We looked for a crystal with an ionisation energy of 5.176 eV, within 0.100 eV, among 13 films that contain aluminium. Each candidate was calculated in turn with PBEsol in GPAW 26.7.0. Previous calculations supplied the band gap of all candidates, which are set out in the following table.

```
candidate	crystal structure	film	band gap (eV)
AlP(110)	zinc blende	11.6 Å	1.15
Al2O3(11-20)	R3m	7.5 Å	3.22
AlBN2(11-20)	P3m1	4.3 Å	1.86
AlAs(11-20)	wurtzite	12.0 Å	1.50
AlF3(10-10)	R-3c	4.3 Å	6.44
AlNO4(001)	P2_1	7.9 Å	1.84
InAlSb2(11-20)	R3m	9.0 Å	0.74
AlInO3(11-20)	R3m	9.7 Å	1.40
AlAuTe2(11-20)	R3m	8.9 Å	1.34
GaAlAs2(110)	I-42d	18.0 Å	0.82
Al2S3(10-10)	R-3c	3.5 Å	2.89
SrAlGaSe4(100)	P4/nbm	7.7 Å	2.36
Sc2Al3InN6(10-10)	P31m	4.9 Å	1.63
```

For films that contain aluminium, earlier work had found that the ionisation energy tended to be higher when the band gap was larger. This served as a guide in choosing candidates.

The first candidate was InAlSb2(11-20), whose ionisation energy came out at 4.785 eV.

As the value was below the target, AlAuTe2(11-20) was calculated next, having a larger band gap, 1.34 eV. It gave 5.312 eV.

A straight line through the two most recent results met the target at a band gap of about 1.19 eV. Since AlP(110) came nearest with 1.15 eV, it was taken next and gave 5.634 eV.

The result for AlP(110) moved away from the target, against the rule of thumb, so the band gap was not all that counted. The search went on. As the value was above the target, GaAlAs2(110) was calculated next, having a smaller band gap, 0.82 eV. It gave 5.135 eV.

It was thus the crystal that had been looked for, with a result matching the target of 5.176 eV.